For NbMo2 (CdI2 type), we search for the share of Mo replaced by W that brings the lattice parameter c to 2.7805 Å within 0.0004 Å. Each run is a PBE calculation in VASP. For this question the available settings are 0, 25, 50, 75 and 100 %. Intermediate values cannot be run.

The search begins at 25 %, with a result of 2.7904 Å. The value is above the target. With only one point we cannot tell the direction, so we try 0 % next and get 2.7935 Å. That took us further from the target, so the next run is at 50 % instead, giving 2.7856 Å.

From the last two runs, a linear estimate gives about 82 %. At 75 %, the nearest available setting, the result is 2.7813 Å. We moved in the right direction, but not far enough. The next run is at 100 %, further on, and gives 2.7803 Å. The result lies within the tolerance, which completes the search after five runs. Interpolation between the runs puts exactly 2.7805 Å at roughly 95.0 %.